This search looks for the biaxial strain in the (0001) plane that brings the band gap of Si3GeO8 (P3) to 4.83 eV, to within 0.01 eV, using WC calculations in GPAW. Before these calculations, all structures had been relaxed with PBEsol. Only the settings -2.4, -1.2, 0, +1.2 and +2.4 % are supported for runs.

At 0 %, the first run yields 4.78 eV.

This is too low, and one run does not show which way to go. A second run at +1.2 % gives 4.74 eV.

The last two runs define a straight line that meets the target at about -1.5 %. The nearest possible setting, -1.2 %, yields 4.80 eV.

The linear estimate from the last two runs is about -2.4 %. The run at -2.4 %, the closest available setting, gives 4.83 eV.

With this result inside the tolerance, the workflow finishes after four runs.

The table below lists all runs described above, in the order in which they were made.

| strain (%) | band gap (eV) |
|---|---|
| 0 | 4.78 |
| 1.2 | 4.74 |
| -1.2 | 4.80 |
| -2.4 | 4.83 |